Choice of thickness of a film with (10-10) faces for a target band gap of CdSe (wurtzite)

The band gap of CdSe (wurtzite) should reach 2.20 eV, within 0.04 eV. The thickness of a film with (10-10) faces needed for this is found by HSE06+D3(BJ) calculations in VASP 6.6.1. All structures had been relaxed with PBE before these calculations. Only the settings 3.8, 7.6, 11.4 and 15.2 Å are accessible to the calculations.

We start at 11.4 Å and obtain 2.00 eV. The result falls short of the target, but one run cannot show the direction. A second run, at 7.6 Å, yields 2.19 eV. The result meets the target of 2.20 eV within tolerance, so the search stops here, after two runs.